We search for the pressure that brings the density of TiIr3 (Cu3Au type) to 18.383 g/cm³, allowing 0.020 g/cm³, using r2SCAN in the unnamed plane-wave code. Runs are possible only at 0, 2, 4, 6 and 8 GPa, so the answer is limited to these settings.

Starting from 2 GPa, the calculation returns 18.273 g/cm³. The value so far is too low. Since pressure raises the density, the next run moves to 6 GPa. It gives 18.491 g/cm³.

A linear estimate from the last two runs puts the target near 4.0 GPa. We run at 4 GPa, the closest available setting, and obtain 18.383 g/cm³. That meets the target of 18.383 g/cm³ within the tolerance. The search ends after three runs.